### A crystal with a set effective electron mass, sought among crystals of space group C2/m that contain oxygen

Target: an effective electron mass of 1.74 mₑ, within 0.08 mₑ, among 14 crystals of space group C2/m that contain oxygen. Each candidate is calculated in turn with mBJ in VASP. The crystal structures had been relaxed with a different method, PBE, before these calculations. The candidates and their minimum direct gap, taken from earlier calculations:

```json
[
  {"candidate": "Li2CO3", "minimum direct gap (eV)": 6.97},
  {"candidate": "LuScO3", "minimum direct gap (eV)": 5.21},
  {"candidate": "In2Si2O7", "minimum direct gap (eV)": 4.81},
  {"candidate": "Ag2CO3", "minimum direct gap (eV)": 2.45},
  {"candidate": "Al2O3", "minimum direct gap (eV)": 6.59},
  {"candidate": "YGaO3", "minimum direct gap (eV)": 4.97},
  {"candidate": "Na2CO3", "minimum direct gap (eV)": 7.55},
  {"candidate": "Bi4PIO4", "minimum direct gap (eV)": 1.01},
  {"candidate": "SiGePb2O8", "minimum direct gap (eV)": 0.53},
  {"candidate": "Lu2Si2O7", "minimum direct gap (eV)": 7.46},
  {"candidate": "AlInCu2O4", "minimum direct gap (eV)": 1.26},
  {"candidate": "HgSiO3", "minimum direct gap (eV)": 1.66},
  {"candidate": "AlGaCu2O4", "minimum direct gap (eV)": 1.71},
  {"candidate": "AlGa2Cu3O6", "minimum direct gap (eV)": 1.46}
]
```

Among crystals of space group C2/m that contain oxygen, a larger minimum direct gap has mostly gone with a larger effective electron mass in earlier results. The choice is guided by this.

1. First candidate: SiGePb2O8. Result: 0.16 mₑ.
2. Since the last value falls short of the target, a candidate with a larger minimum direct gap is chosen. In2Si2O7 (4.81 eV) gives 0.44 mₑ.
3. The result is too low, so a crystal with a larger minimum direct gap is taken next: Na2CO3, with 7.55 eV. It gives 3.81 mₑ.
4. The last two results, joined by a straight line, point to a minimum direct gap of about 5.87 eV. Nearest among those left is LuScO3 (5.21 eV), which gives 1.71 mₑ.

The target of 1.74 mₑ is met by this crystal. The search is complete after four runs.